**Search among crystals that contain nitrogen for a target effective electron mass**

Using PBEsol in Elk, we calculate the effective electron mass of 8 crystals that contain nitrogen one by one until one reaches 0.364 mₑ within 0.005 mₑ. Before these calculations, all structures had been relaxed with r2SCAN. For each candidate, the band gap from earlier calculations is listed below.

```
candidate,band gap (eV)
GaAlN2 (P-4m2),2.8
Mg2CdN2 (P-3m1),0.5
GaN (zinc blende),1.7
SrMg2N2 (P-3m1),1.8
Mg2ZnN2 (P-3m1),0.8
YInN2 (P3m1),1.2
AlN (zinc blende),3.2
CaMg2N2 (P-3m1),2.1
```

Earlier results for crystals that contain nitrogen show that those with a larger band gap mostly have a larger effective electron mass. This guides the choice. We start with Mg2ZnN2. Its effective electron mass comes out as 0.118 mₑ. Since the value is too low, we pick AlN, whose band gap is larger at 3.2 eV. The result is 0.366 mₑ. That matches the target of 0.364 mₑ, so this crystal is the one sought. The search ends after two runs.